For CoRu7 (Im-3m) we seek the pressure that brings its volume per atom to 13.81 Å³, allowing a tolerance of 0.03 Å³. The calculations are run with PET-OMat-S in UPET. Only the settings 0, 2.5, 5, 7.5 and 10 GPa can be computed. Intermediate values are not available.

The first run, at 0 GPa, gives 13.95 Å³. It is known that pressure lowers the volume per atom. With the present result too high, that points us towards 5 GPa, and the calculation there gives 13.66 Å³. From a linear estimate, about 2.4 GPa should hit the target. The closest available setting is 2.5 GPa, and its result is 13.80 Å³. The value is now close enough to 13.81 Å³, and no further runs are needed.